For ZrSnSe2S2 (P3m1), find the strain along [1-100] under uniaxial stress at which the volume per atom comes to 23.79 Å³ within 0.03 Å³. Each run is a calculation with PBE+D3(BJ) in VASP. Only the following settings are available: -2, -1, 0, +1 and +2 %.

The first run, at 0 %, gives 23.56 Å³.

Known from physics: stretching a crystal usually gives it more volume. With the current value too low, the search moves to +2 % and obtains 23.81 Å³.

This is within the tolerance, so the search ends here.